The task is to find, among 14 films that contain arsenic, a crystal whose ionisation energy is 4.17 eV to within 0.06 eV. The ionisation energy is computed with r2SCAN in VASP 6.6.1, one crystal after another.

Earlier calculations give the mean nearest-neighbour distance of each candidate, as listed in the table below.

```
candidate            crystal structure    film  mean nearest-neighbour distance (Å)
MgCdAsCl(11-20)                   P3m1   4.4 Å                                 2.46
GaB2As3(100)                      Imm2   5.4 Å                                 2.12
Al5As3P2(100)                    I-4m2   5.9 Å                                 2.38
CaAgAs(11-20)                 P6_3/mmc  11.1 Å                                 2.72
Al4Sb2AsP(010)                      Cm   8.3 Å                                 2.45
GaInAsN(11-20)                    P3m1   5.6 Å                                 2.07
In4AsP3(010)                        Cm   4.2 Å                                 2.50
Al4GaSb4As(010)                     Cm   8.7 Å                                 2.57
Ga2In3Sb2As3(11-20)                R3m   4.3 Å                                 2.54
AlGa3As3P(010)                      Cm   6.0 Å                                 2.39
LuZnCuAs2(11-20)                  P3m1   8.1 Å                                 2.50
Al2InSbAs2(100)                   Imm2   6.3 Å                                 2.52
GaInAs2(100)                    Pmn2_1   4.1 Å                                 2.45
Ga2In3As5(11-20)                   R3m   6.3 Å                                 2.52
```

What we know from films that contain arsenic is that a larger mean nearest-neighbour distance tends to come with a lower ionisation energy. The choice of candidates follows from this.

The first candidate is AlGa3As3P(010), and its ionisation energy comes out as 5.45 eV.

The value exceeds the target. Next is CaAgAs(11-20), with a larger mean nearest-neighbour distance, namely 2.72 Å. The calculation gives 4.19 eV.

So this is the crystal we were looking for.